To find the biaxial strain in the (10-10) plane for which the mean nearest-neighbour distance of Ti4W5 (P-3m1) equals 2.577 Å within 0.003 Å, we run a series of r2SCAN calculations in VASP. The calculations are limited to a fixed set of settings, namely -2, -1, 0, +1 and +2 %.

A first calculation at 0 % yields 2.614 Å. So far the value is too high. Since stretching a crystal usually moves its atoms apart, the next run moves to the side that this points to, with -2 %, and gives 2.576 Å. The result falls within the tolerance, which completes the search in two runs. If we interpolate between the runs, the point where the result equals 2.577 Å lies near -1.95 %.